The aim here is to find, among 12 films with (11-20) faces that contain sulfur, one with an electron affinity of 3.42 eV to within 0.05 eV. Each candidate is calculated in turn using PBEsol in VASP. Earlier calculations give the band gap of each candidate, as listed below.

| candidate | crystal structure | film | band gap (eV) |
|---|---|---|---|
| MgS(11-20) | wurtzite | 6.0 Å | 3.240 |
| LiScS2(11-20) | P-6m2 | 13.0 Å | 1.357 |
| MgCd3Te2S2(11-20) | R3m | 10.8 Å | 1.296 |
| MgPbSeS(11-20) | R3m | 4.0 Å | 2.474 |
| MgCdSeS(11-20) | R3m | 8.3 Å | 2.129 |
| Zn5Te3S2(11-20) | R3m | 6.1 Å | 1.722 |
| ZnSiCS(11-20) | R3m | 9.9 Å | 1.012 |
| Mg3Te2S(11-20) | P3m1 | 4.4 Å | 2.656 |
| Mg2ZnS3(11-20) | P-3m1 | 7.3 Å | 1.596 |
| Mg2Zn3S5(11-20) | R3m | 3.9 Å | 3.099 |
| ZnHgS2(11-20) | R3m | 7.9 Å | 1.393 |
| MgZn3CdS5(11-20) | R3m | 3.9 Å | 2.736 |

Earlier results for films with (11-20) faces that contain sulfur show that those with a larger band gap mostly have a smaller electron affinity, which helps guide the choice here.

The first candidate is ZnSiCS(11-20), with an electron affinity of 4.00 eV.

That is too high, so we turn to a crystal with a larger band gap: MgCdSeS(11-20), whose band gap is 2.129 eV. It gives 3.97 eV.

Too high, so a larger band gap is called for. The next choice is Mg2Zn3S5(11-20), at 3.099 eV, and it yields 3.26 eV.

A straight line through the last two results puts the target at a band gap of about 2.880 eV. Of the remaining candidates, MgZn3CdS5(11-20) (2.736 eV) comes closest, and it gives 3.55 eV.

No untried candidate has a band gap between 2.736 eV and 3.099 eV, which is where the results so far and the search rule place the wanted crystal. The search therefore ends here without a hit, with MgZn3CdS5(11-20) closest at 3.55 eV.